Take 12 crystals that contain gallium. We look for an effective electron mass of 0.08 mₑ, with a tolerance of 0.01 mₑ. We calculate one crystal after another with HSE06 in the unnamed plane-wave code. Before these calculations, the crystal structures had been relaxed. The method for that was r2SCAN. We start from what earlier calculations give us. That is the minimum direct gap of every candidate, listed below.

| candidate | minimum direct gap (eV) |
|---|---|
| Ba3Ga2O6 (I4/mmm) | 2.94 |
| NaGaSnS4 (I-4) | 3.48 |
| AlGa2In2As5 (I-4m2) | 1.09 |
| AlGa2InSb4 (P3m1) | 0.59 |
| AlGa2In2Sb5 (I-4m2) | 0.72 |
| GaAgSnS4 (I-4) | 2.60 |
| AlGaSbAs (P3m1) | 0.37 |
| GaPSe2S2 (C2) | 3.01 |
| GaB2P3 (P3m1) | 2.06 |
| AlGa2In2N5 (I-4m2) | 1.97 |
| GaIn4Sb2P3 (Imm2) | 0.42 |
| GaIn4As2P3 (Imm2) | 0.96 |

For crystals that contain gallium, a larger minimum direct gap mostly goes with a larger effective electron mass. That is what earlier results show. So it guides which candidate we pick.

The first candidate is GaPSe2S2. Its effective electron mass comes out at 0.76 mₑ. Above target. We go to AlGaSbAs, with its smaller minimum direct gap of 0.37 eV, and get 0.08 mₑ. This meets 0.08 mₑ within the tolerance. So the search has found its crystal.